Search among crystals that contain gallium for a given volume per atom

Question: which of 13 crystals that contain gallium has a volume per atom of 26.670 Å³, within 0.700 Å³? The volume per atom is calculated with CHGNet 0.3.0+D3(BJ) in the chgnet package, one candidate at a time.

For all candidates the mean atomic mass is available in advance, as listed below.

| candidate | structure | mean atomic mass (u) |
|---|---|---|
| GaN | rock salt | 42 |
| GaAlN2 | P4/mmm | 31 |
| Ga4AsP3 | Amm2 | 56 |
| Ga2Se3 | P6_122 | 75 |
| YGaSe3 | P3m1 | 79 |
| ScGaIn2N4 | Cmmm | 50 |
| AlGaO3 | C2/m | 29 |
| AlGa6InP8 | Pm | 50 |
| GaS | P-6m2 | 51 |
| GaCuSe2 | I-42d | 73 |
| GaInO3 | R3c | 47 |
| Al2GaN3 | P3m1 | 28 |
| Ga2TeSe | R3m | 87 |

Earlier results for crystals that contain gallium show that those with a higher mean atomic mass mostly have a larger volume per atom. This guides the choice of candidates.

First, Ga4AsP3 is calculated, giving 20.667 Å³. This is too low, so a crystal with a higher mean atomic mass is next: GaCuSe2, with a mean atomic mass of 73 u. It gives 21.614 Å³. Since the result falls short of the target, the search turns to Ga2TeSe, whose mean atomic mass is higher, at 87 u. Its result is 26.374 Å³. This is within the tolerance of the target, so this crystal is the one sought.